Searching crystals of space group R-3m that contain nitrogen for a chosen elastic constant C11

Candidate by candidate, SevenNet-0 calculations in SevenNet test 11 crystals of space group R-3m that contain nitrogen for an elastic constant C11 within 5 GPa of 387 GPa. Earlier work has calculated the mean nearest-neighbour distance for all candidates. The table lists them.

```json
[
  {"candidate": "Ti4CrN5", "mean nearest-neighbour distance (Å)": 2.1024},
  {"candidate": "Sc3GaN4", "mean nearest-neighbour distance (Å)": 2.2144},
  {"candidate": "TaNb4N5", "mean nearest-neighbour distance (Å)": 2.1830},
  {"candidate": "Y3GaN4", "mean nearest-neighbour distance (Å)": 2.3663},
  {"candidate": "Sc3In2N5", "mean nearest-neighbour distance (Å)": 2.2734},
  {"candidate": "Sc4InN5", "mean nearest-neighbour distance (Å)": 2.2611},
  {"candidate": "YGaN2", "mean nearest-neighbour distance (Å)": 2.2736},
  {"candidate": "CrMoN2", "mean nearest-neighbour distance (Å)": 2.0751},
  {"candidate": "Y3InN4", "mean nearest-neighbour distance (Å)": 2.4257},
  {"candidate": "RbTaN2", "mean nearest-neighbour distance (Å)": 2.3408},
  {"candidate": "Y2ScAlN4", "mean nearest-neighbour distance (Å)": 2.2775}
]
```

For crystals of space group R-3m that contain nitrogen, earlier results link the two properties in opposite directions: where the mean nearest-neighbour distance is larger, the elastic constant C11 is mostly lower. That pattern steers the search. The first candidate is RbTaN2, and its elastic constant C11 comes out at 276 GPa. Too low. We turn to Ti4CrN5, whose mean nearest-neighbour distance is smaller at 2.1024 Å, and obtain 390 GPa. With 390 GPa, Ti4CrN5 hits the target of 387 GPa. The search takes two runs.